This page tracks a search among 10 crystals of space group Cm that contain antimony. The goal is a lattice parameter c of 8.236 Å, give or take 0.050 Å. Candidates are calculated one by one with PBEsol in the unnamed code. For all candidates, the mean atomic mass is known in advance:

| candidate | mean atomic mass (u) |
|---|---|
| Ga4SbAs3 | 78.2 |
| Ga2SbAs | 84.0 |
| In6Bi2Sb3P | 125.3 |
| In6Sb3PN2 | 92.8 |
| Sr2Mg3CdBi2Sb2 | 102.2 |
| In6Sb3As2P | 102.9 |
| Sr2MgCd3Bi2Sb2 | 119.8 |
| Ga4Sb3As | 89.9 |
| AlSb | 74.4 |
| AlGaInSb3 | 96.1 |

Earlier results for crystals of space group Cm that contain antimony show a trend. Those with a higher mean atomic mass mostly have a larger lattice parameter c. We use this to guide the choice.

The first candidate is In6Sb3As2P. Its lattice parameter c comes out as 7.682 Å.

Since the value is too low, we look for a higher mean atomic mass. Sr2MgCd3Bi2Sb2 has 119.8 u. It gives 8.212 Å.

The result is close enough to the target. So this crystal is the one we wanted.